# A target substitution energy among lead-doped crystals

Among 13 lead-doped crystals, we look for one with a substitution energy of 3.3 eV within 0.3 eV, calculating the substitution energy with PBEsol in VASP 6.6.1 for one candidate at a time. Earlier calculations give the change in volume per atom of each candidate, as the following table lists.

| candidate | crystal structure | defect | change in volume (%) |
|---|---|---|---|
| Cd6SnSb | P4/mmm | Pb-doped, cell of 32 atoms | 0.6 |
| Al3GaB2N6 | Cm | Pb-doped, cell of 36 atoms | 4.1 |
| Al2GaN3 | Cm | Pb-doped, cell of 36 atoms | 3.8 |
| InAlN2 | R3m | Pb-doped, cell of 28 atoms | 4.0 |
| Cr2AlC | P6_3/mmc | Pb-doped, cell of 32 atoms | 2.4 |
| ZrTiN2 | P4/mmm | Pb-doped, cell of 32 atoms | 4.0 |
| Sc6FeSb2 | P-62m | Pb-doped, cell of 27 atoms | 0.6 |
| NaF | rock salt | Pb-doped, cell of 32 atoms | 6.8 |
| SiSn | P3m1 | Pb-doped, cell of 24 atoms | 0.5 |
| Al5Mo | P6_322 | Pb-doped, cell of 36 atoms | 2.1 |
| Al4Bi2O9 | Pbam | Pb-doped, cell of 30 atoms | -0.1 |
| Ga2SbP | P3m1 | Pb-doped, cell of 36 atoms | 2.3 |
| Al5Co2 | P6_3/mmc | Pb-doped, cell of 28 atoms | 3.6 |

Earlier results establish a rule that holds for lead-doped crystals: the change in volume per atom and the substitution energy mostly rise together. This rule steers the search.

1. The first candidate is Pb-doped Al4Bi2O9, and its substitution energy comes out as 1.6 eV.
2. The value falls short of the target, so we move to Pb-doped Cd6SnSb, whose change in volume per atom of 0.6 % is larger. It gives 0.1 eV.
3. The result for Pb-doped Cd6SnSb moves away from the target, against the rule of thumb, so the change in volume per atom does not decide the matter on its own. To bring the result up, we take a crystal with a larger change in volume per atom, namely Pb-doped Al2GaN3 at 3.8 %. Its result is 6.4 eV.
4. The last two results, joined by a straight line, point to a change in volume per atom of about 2.2 %. Among the candidates left, Pb-doped Ga2SbP with 2.3 % is nearest, and its result is 1.2 eV.
5. A straight line through the last two results crosses the target at a change in volume per atom near 2.9 %. We therefore calculate Pb-doped Cr2AlC, whose change in volume per atom of 2.4 % is closest, and get 2.3 eV.
6. To bring the result up, we take a crystal with a larger change in volume per atom, namely Pb-doped Al5Co2 at 3.6 %. Its result is 3.3 eV.

The result matches the target within the tolerance, which identifies this crystal as the one sought.